The task is to identify which of 12 crystals of three elements has a bulk modulus within 6 GPa of 248 GPa, calculating the bulk modulus with HSEsol in the unnamed code for one candidate at a time. For each candidate, the volume per atom is known from earlier calculations:

| candidate | structure | volume per atom (Å³) |
|---|---|---|
| HfZn3Al3 | R-3m | 17.8 |
| CuPd2Sn | P4/mmm | 14.9 |
| WSiGe | I4mm | 13.9 |
| YInO3 | R3c | 13.2 |
| Y3ZnN | Pm-3m | 21.2 |
| InNiSn | half-Heusler | 18.8 |
| Fe2PtSn | F-43m | 14.8 |
| Y3MgN | Pm-3m | 22.7 |
| CrMoP2 | P-3m1 | 12.7 |
| HfZn3Ga3 | R-3m | 17.6 |
| SrNiCl6 | R-3m | 24.2 |
| Y3InO6 | R3 | 13.7 |

The search draws on a trend seen earlier for crystals of three elements: a larger volume per atom mostly comes with a lower bulk modulus.

1. The first candidate is SrNiCl6, with a bulk modulus of 14 GPa.
2. Since the value is below the target, the next candidate has a smaller volume per atom: YInO3 at 13.2 Å³, giving 166 GPa.
3. The result falls short of the target. Moving to a smaller volume per atom, we take CrMoP2 (12.7 Å³), which gives 244 GPa.

This value matches the target of 248 GPa within the tolerance, so the search ends with this crystal.